One candidate at a time, r2SCAN+rVV10 calculations in VASP 6.6.1 give the Debye temperature of 14 crystals that contain oxygen, until one reaches 663.9 K within 10.0 K.

The following table lists the volume per atom for each candidate, taken from earlier calculations.

| candidate | structure | volume per atom (Å³) |
|---|---|---|
| BaZrO3 | cubic perovskite | 14.857 |
| ZrHfO4 | I-4m2 | 14.027 |
| LaOF | half-Heusler | 15.604 |
| CeO2 | fluorite | 13.283 |
| ZrSnO4 | P2_1/c | 11.377 |
| RbNbO3 | cubic perovskite | 13.103 |
| BaScO2F | P4/mmm | 14.362 |
| NiSb2O6 | P-31m | 11.250 |
| SrMnO3 | cubic perovskite | 10.892 |
| SrTi2PbO6 | Fm-3m | 12.023 |
| Y3InO | Pm-3m | 21.515 |
| ZrSiO4 | I-4m2 | 11.351 |
| ZrGeO4 | I-4m2 | 12.410 |
| SrCrO3 | cubic perovskite | 11.081 |

In crystals that contain oxygen, the Debye temperature is mostly lower when the volume per atom is larger, as earlier results show. The search uses this trend to pick candidates.

1. For ZrHfO4, the first candidate, the result is 356.2 K.
2. To raise the result, the search moves to a smaller volume per atom, choosing SrMnO3 (10.892 Å³). Its result is 701.2 K.
3. A straight line through the last two results puts the target at a volume per atom of about 11.231 Å³. Of the remaining candidates, NiSb2O6 comes nearest, at 11.250 Å³, and gives 507.3 K.
4. Too low. The next candidate, SrCrO3, has a smaller volume per atom of 11.081 Å³ and gives 662.5 K.

The value meets the target 663.9 K within the tolerance, so this crystal is the result of the search.